The minimum optical phonon frequency of Se2C (rutile) depends on the pressure. The setting at which it reaches 48.2 cm⁻¹, within 2.0 cm⁻¹, is located here by calculations with optB88-vdW in VASP 6.6.1. The available settings are restricted to 0, 1.5, 3, 4.5 and 6 GPa, and no intermediate values can be computed.

The first run, at 0 GPa, gives 30.7 cm⁻¹.

The next run uses 3 GPa and gives 52.7 cm⁻¹. It was chosen because the first run, at a setting at one end of the range, had given a value that was too low, which left only settings on one side.

The target is bracketed by the runs at 0 GPa and 3 GPa. A run at the intermediate setting 1.5 GPa yields 44.7 cm⁻¹.

No available setting meets the tolerance. The results for 1.5 GPa and 3 GPa, which are neighbours, enclose the target of 48.2 cm⁻¹, and linear interpolation between them places it at about 2.2 GPa. The nearest result is that of 1.5 GPa, namely 44.7 cm⁻¹.